Searching among crystals that contain calcium for a chosen Debye temperature

Among 12 crystals that contain calcium, the search is for a crystal with a Debye temperature of 233.8 K, allowing 10.0 K. Each candidate's Debye temperature is computed in turn with CHGNet 0.3.0 in the chgnet package.

The table below gives the known mean atomic mass of every candidate.

| candidate | mean atomic mass (u) |
|---|---|
| CaCuO2 (P4/mmm) | 34 |
| CaPd5 (P6/mmm) | 95 |
| BaCaMn2O6 (P4/mmm) | 38 |
| CaNi5 (P6/mmm) | 56 |
| CaSnO3 (cubic perovskite) | 41 |
| CaCoCO2 (P4/mmm) | 29 |
| CaCdCo4O8 (F-43m) | 37 |
| BaCaHf2O6 (Pmm2) | 63 |
| CaFeBrO2 (C2/m) | 42 |
| Ca3PbO (Pm-3m) | 69 |
| Ca2ScVO6 (P2_1/c) | 27 |
| Ca6Ti2CoNiO12 (R32) | 29 |

Among crystals that contain calcium, previous calculations indicate that a higher mean atomic mass usually goes with a lower Debye temperature. This trend informs which candidate to examine next. Calculated first, CaCdCo4O8 has a Debye temperature of 296.9 K. The last result lies above the target, which points to a crystal with a higher mean atomic mass. CaFeBrO2, at 42 u, produces 268.9 K. Since the value is too high, the next candidate should have a higher mean atomic mass. CaNi5, with 56 u, gives 402.7 K. The result for CaNi5 moved away from the target, against the rule of thumb, so the mean atomic mass is evidently not all that counts. The search continues. With the value above the target, CaPd5 is chosen for its higher mean atomic mass of 95 u. Its result is 235.7 K. This crystal is therefore the one sought, and the search ends here.